We look for the strain along [001] under uniaxial stress at which CaIn2Si2 (P4mm) has a volume per atom of 27.23 Å³. A deviation of up to 0.01 Å³ is accepted. The calculations use PBEsol in GPAW. The only settings that can be computed are 0, +0.5, +1 and +1.5 %.

We begin with a run at +1.5 %. This gives 27.32 Å³. The current value is too high. From physics, stretching a crystal usually gives it more volume. The search therefore moves to +0.5 %. This run gives 27.14 Å³. A linear estimate from the last two runs puts the target near +1.00 %. The closest setting that can be used is +1 %. The run there gives 27.23 Å³. The result lies within the tolerance. The search took three runs in total.